The question for Ag (P6_3/mmc) is which biaxial strain in the (0001) plane gives a volume per atom of 17.4 Å³ within 0.1 Å³. Runs with r2SCAN in the unnamed plane-wave code settle it. Only the settings -4.5, -3, -1.5 and 0 % can be computed, and the search is restricted to them.

The search begins at -3 %, which gives 16.7 Å³. The current result is too low, and stretching a crystal usually gives it more volume. The search accordingly continues with -1.5 % and obtains 17.0 Å³.

The straight line through the last two results meets the target at roughly +0.5 %. Running at the nearest setting, 0 %, gives 17.3 Å³. With this, the target is met and the search is complete.